We search 10 films that contain zirconium for a density of states near the Fermi level of 1.00 states/eV per atom, within 0.03 states/eV per atom, calculating one candidate at a time with LDA in VASP 6.6.1. Previous calculations supply the following values of mean nearest-neighbour distance:

| candidate | crystal structure | film | mean nearest-neighbour distance (Å) |
|---|---|---|---|
| Zr2Ti3Si5(010) | – | 10 Å, Zr at the surface | 2.612 |
| ZrNiGe2(100) | Pmn2_1 | 5.9 Å | 2.471 |
| ZrPtSi2(100) | Pmn2_1 | 6.1 Å | 2.527 |
| ZrMo2N3(10-10) | P6_322 | 8.7 Å | 2.097 |
| Zr2NbB6(11-20) | – | 9 Å, Nb at the surface | 1.999 |
| ZrHfRu2(110) | – | 9 Å, Zr at the surface | 2.695 |
| Zr2Au(001) | I4/mmm | 17.1 Å | 2.916 |
| Zr6CN5(100) | C2/m | 9.7 Å | 2.198 |
| ZrTiAg(001) | – | 12 Å, Zr at the surface | 2.808 |
| ZrTiSi4(010) | Amm2 | 7.1 Å | 2.477 |

For films that contain zirconium, previous calculations show a trend: the mean nearest-neighbour distance and the density of states near the Fermi level mostly rise together. A larger mean nearest-neighbour distance therefore suggests a higher density of states near the Fermi level.

1. We begin with Zr2Ti3Si5(010). Its density of states near the Fermi level comes out as 0.68 states/eV per atom.
2. Since the value falls short of the target, Zr2Au(001) follows, with a larger mean nearest-neighbour distance of 2.916 Å. It yields 1.02 states/eV per atom.

With a value this close to the target of 1.00 states/eV per atom, this crystal is the answer, found after two runs.